### Determination of the share of As replaced by Sb at which AlGa3In2As6 (Cm) attains a specified formation energy

The aim is a formation energy of -0.27 eV/atom (tolerance 0.01 eV/atom) for AlGa3In2As6 (Cm), to be reached by adjusting the share of As replaced by Sb. All runs are carried out with VASP 6.6.1 at the PBEsol level. No settings other than 0, 16.7, 66.7, 83.3 and 100 % are available for runs.

The initial run is carried out at 100 % and gives -0.08 eV/atom. At the outermost setting used in the first run, the value came out too high, which leaves only the settings on one side. Of these, 83.3 % is taken next and gives -0.09 eV/atom. The last step went in the right direction but not far enough, so 16.7 % is tried next. It gives -0.21 eV/atom. Since the target was approached but not reached, the search is continued to 0 %, where -0.26 eV/atom is obtained. The target of -0.27 eV/atom is thus reached within the tolerance, and the search ends here.

In the table below, each run is given in the order in which it was performed.

```
share replaced (%)  formation energy (eV/atom)
100                                      -0.08
83.3                                     -0.09
16.7                                     -0.21
0                                        -0.26
```